### On the biaxial strain in the (0001) plane needed for a given density in HfSnSe4 (P-3m1)

At which biaxial strain in the (0001) plane does the density of HfSnSe4 (P-3m1) reach 6.515 g/cm³, within 0.020 g/cm³? Calculations with MACE-MPA-0+D3(BJ) in MACE 0.3.16 answer this. Runs could be performed at -1.6, -0.8, 0, +0.8 and +1.6 % and at no other settings.

The search begins at 0 %, which gives 6.711 g/cm³. Here the value was too high, and stretching a crystal usually lowers its density. The next setting chosen on that basis was +0.8 %, giving 6.612 g/cm³.

A straight line through the last two runs reaches the target at about +1.58 %. The nearest available setting is +1.6 %, which gives 6.518 g/cm³. Since this is within the tolerance of the target value, the search was complete after three runs.